Worked exercise: from a list of 16 crystals that contain gallium, identify one with a band gap of 0.69 eV, give or take 0.10 eV. The calculations use PBE in VASP and are done one by one. For every candidate the mean atomic mass is known beforehand, as listed here.

\begin{tabular}{lrr}
\hline
candidate & structure & mean atomic mass (u) \\
\hline
Al3Ga2InN6 & P1 & 35 \\
ScAlGa2N4 & R3m & 33 \\
Al2Ga2AsP3 & Amm2 & 45 \\
Ga6As3PN2 & P31m & 59 \\
AlGaInBSb4 & Cm & 89 \\
GaAu & Pnma & 133 \\
La2Ga2SbAsP2 & Pmm2 & 84 \\
EuGaNi2Si & I4mm & 73 \\
Al3GaSb2P2 & P-4m2 & 57 \\
ScAlGaBN4 & Aem2 & 26 \\
GaIn6Sb7 & R3m & 115 \\
Ga5Sb2PN2 & Cm & 65 \\
Al2GaSb3 & Imm2 & 81 \\
ScAl2Ga2In3O12 & R3 & 39 \\
CsGaTeSe & Fmmm & 102 \\
AlGa2InP4 & P222\_1 & 51 \\
\hline
\end{tabular}

In earlier results for crystals that contain gallium, those with a higher mean atomic mass have mostly had a smaller band gap, so we choose candidates with this in mind.

For the first candidate, Ga5Sb2PN2, we obtain a band gap of 0.00 eV. That is too low, so we turn to a crystal with a lower mean atomic mass: Al2Ga2AsP3, whose mean atomic mass is 45 u. It gives 1.40 eV. The straight line through the last pair of results reaches the target at a mean atomic mass of about 55 u. We therefore take Al3GaSb2P2, whose mean atomic mass is 57 u, and find 0.79 eV. This is the crystal that meets the target of 0.69 eV, and we stop after three runs.